The goal is a Fermi velocity of 4.4 ×10⁵ m/s, with a tolerance of 0.4 ×10⁵ m/s. We go through 9 crystals that contain tin one at a time and calculate the Fermi velocity with LDA in SIESTA 5.4.2. The crystal structures come from a prior relaxation with PBE. The following table gives the mean atomic mass of the candidates, known before the search.

```
candidate,structure,mean atomic mass (u)
CoNiSn2,Pmm2,88.8
MnNi2Sn,Heusler,72.8
Ag2AuSn,Heusler,132.9
IrSn,NiAs type,155.5
TiCo2Sn,Heusler,71.1
CuSn,NiAs type,91.1
AuSn,NiAs type,157.8
PtSn,NiAs type,156.9
CoAg2Sn,Heusler,98.3
```

The search draws on earlier results for crystals that contain tin, which show that a higher mean atomic mass mostly comes with a higher Fermi velocity.

1. The first candidate is IrSn, with a Fermi velocity of 7.1 ×10⁵ m/s.
2. Since the value is too high, the next choice is Ag2AuSn, with a lower mean atomic mass of 132.9 u. The calculation returns 10.8 ×10⁵ m/s.
3. For Ag2AuSn, the rule of thumb fails: the result moves away from the target. The mean atomic mass is therefore only a rough guide, and we keep searching. To bring the result down toward the target, we choose a lower mean atomic mass: MnNi2Sn with 72.8 u, giving 4.3 ×10⁵ m/s.

The calculation for MnNi2Sn returns 4.3 ×10⁵ m/s, close enough to 4.4 ×10⁵ m/s. The search takes three runs.